The question was at which biaxial strain in the (0001) plane the strain normal to the plane of Sb2Te2Se (R-3m) reaches 0.98 %, to within 0.20 %. I've tried to answer it with PBE+D3(BJ) calculations in VASP. I should mention that I'm limited to -2, -1, +1 and +2 %, and runs at any other setting aren't possible.

Starting at +1 %, I obtained -1.12 %.

Because a crystal that is stretched in a plane usually gets thinner across it, a value that is too low tells you which side of the range to search. I therefore went to -1 % and got 1.07 %. That falls within the tolerance, so no further runs were needed.